This search determined the share of Se replaced by Te at which the lattice parameter a of Sn4Se3S5 (Pm) equalled 6.654 Å within 0.002 Å, using PBE+D3(BJ) in CP2K 2026.2. Calculations could be carried out only at 0, 33.3, 66.7 and 100 %.

Starting at 33.3 %, the calculation returned 6.596 Å. The value lay below the target. Since a single run gave no direction, a second was made at 0 %, giving 6.516 Å. From the last two runs, a linear estimate placed the target at roughly 57 %. The nearest setting available was 66.7 %, which gave 6.653 Å. With 6.653 Å at 66.7 %, the target of 6.654 Å was met after three runs.

All runs were recorded in the table below, in the order in which they were carried out.

| share replaced (%) | a (Å) |
|---|---|
| 33.3 | 6.596 |
| 0 | 6.516 |
| 66.7 | 6.653 |